Screening crystals of three elements for a target shear modulus

Target: a shear modulus of 13 GPa, within 1 GPa, among 15 crystals of three elements. Candidates are run one by one with revPBE+D3(BJ) in CP2K. Known volume per atom of the candidates, from earlier calculations, is listed below.

```
candidate         structure  volume per atom (Å³)
TlPbBr3    cubic perovskite                  40.2
Zn2SeS                P-4m2                  20.7
AgIO4                 I-42m                  16.6
AlBSb2                P-4m2                  22.8
AlIn2As3               P3m1                  26.1
RbPbBr3    cubic perovskite                  41.7
MgCdO2               P4/mmm                  11.8
KPbBr3     cubic perovskite                  41.2
Cd4Te3Se              P-43m                  32.6
Cd4TeSe3              P-43m                  29.8
Cd2SeS                P-4m2                  26.6
In2SbP                  R3m                  29.9
CsPbBr3    cubic perovskite                  42.4
Cd2TeSe               P-4m2                  31.2
InAlSb2               P-4m2                  31.3
```

The choice is guided by earlier results for crystals of three elements: where the volume per atom is larger, the shear modulus is mostly lower.

The search starts with Cd4TeSe3, which gives 11 GPa.

Below the target. A smaller volume per atom is tried with Cd2SeS (26.6 Å³), which gives 13 GPa.

This is the crystal that was sought, and the search ends.